At which pressure does the minimum optical phonon frequency of SnSe2 (CdI2 type) come to 143.3 cm⁻¹, within 2.0 cm⁻¹? To answer this, PBE+D3(BJ) calculations are run in GPAW at several settings. Runs are available only at the following settings: 0, 2, 4, 6 and 8 GPa.

The starting point is 0 GPa, and the result there is 124.3 cm⁻¹.

The first run used the setting at one end of the available range, and its result was too low. Only settings on one side of it remain, so the next run uses 4 GPa, which gives 143.5 cm⁻¹.

With this result inside the tolerance, the workflow stops, having used two runs in total.